Selecting one of the films that contain tin by its ionisation energy

The aim is to find, among 14 films that contain tin, one whose ionisation energy is 8.009 eV within 0.200 eV. Candidates are done one at a time, with HSE06@PBE in GPAW. The geometries come from an earlier relaxation with PBE. Earlier calculations give the band gap for each candidate. They are listed below.

| candidate | crystal structure | film | band gap (eV) |
|---|---|---|---|
| Si2Sn(010) | Imm2 | 12.4 Å, H-capped | 1.2 |
| SnPbTeS(11-20) | R3m | 6.6 Å | 0.8 |
| SnS2(001) | Fd-3m | 10.5 Å | 1.7 |
| Si3Sn(11-20) | R3m | 6.1 Å, H-capped | 2.1 |
| CdMoSnO6(11-20) | P312 | 5.3 Å | 4.1 |
| Cs2SnCl6(111) | Fm-3m | 18.6 Å | 4.0 |
| GeSnO4(010) | P2_12_12 | 7.7 Å | 2.8 |
| SiSn(10-10) | wurtzite | 3.7 Å, H-capped | 2.1 |
| SiSnC2(11-20) | R3m | 10.0 Å | 1.1 |
| SnTe(110) | rock salt | 13.6 Å | 0.8 |
| Si2Ge3Sn(100) | Pmn2_1 | 8.2 Å, H-capped | 1.9 |
| SnSeS(110) | Imma | 10.8 Å | 1.3 |
| ZnSn2O5(001) | Cmcm | 10.4 Å | 2.2 |
| PtSnSe4(110) | Imma | 10.9 Å | 0.9 |

In films that contain tin, band gap and ionisation energy mostly rise together, according to earlier results. So a larger band gap points to a higher ionisation energy. This guides the choice.

1. The search starts with Si3Sn(11-20), whose ionisation energy is 5.195 eV.
2. The value is too low. So the next pick is CdMoSnO6(11-20), whose band gap is larger, at 4.1 eV. It gives 8.804 eV.
3. A linear estimate from the last two results gives a band gap of about 3.7 eV. The nearest remaining candidate is Cs2SnCl6(111), with 4.0 eV. Its result is 7.879 eV.

Its value meets the target of 8.009 eV. This is the crystal that was looked for.